## Screening crystals of space group R-3 for a chosen band gap

Target: a band gap of 2.266 eV (tolerance 0.200 eV) among 10 crystals of space group R-3. I run r2SCAN in VASP on one candidate after another. From earlier calculations I already have the mean nearest-neighbour distance of each candidate:

```
candidate,mean nearest-neighbour distance (Å)
VAgO3,1.87
CdCoC2O6,1.47
Na2MgC2O6,1.55
Si,2.35
Sr2LaRuO6,2.12
CsAlC2O6,1.52
LaTaSn2O6,2.10
Ge,2.47
La2HfPbO6,2.18
MgSnB2O6,1.52
```

Among crystals of space group R-3, a larger mean nearest-neighbour distance has mostly gone with a smaller band gap in earlier results, so I let the mean nearest-neighbour distance guide my choice. First candidate: Sr2LaRuO6. Its band gap comes out as 1.089 eV. Too low. I switch to a smaller mean nearest-neighbour distance, choosing VAgO3 at 1.87 Å: 1.594 eV. The linear estimate from the last two results is a mean nearest-neighbour distance of roughly 1.54 Å. The closest remaining candidate is Na2MgC2O6, at 1.55 Å. Result: 5.211 eV. No match found. I made three runs in total. The data so far and the search rule suggest the crystal should have a mean nearest-neighbour distance from 1.55 Å to 1.87 Å, but every candidate left untried falls outside that range. The closest was VAgO3 (1.594 eV).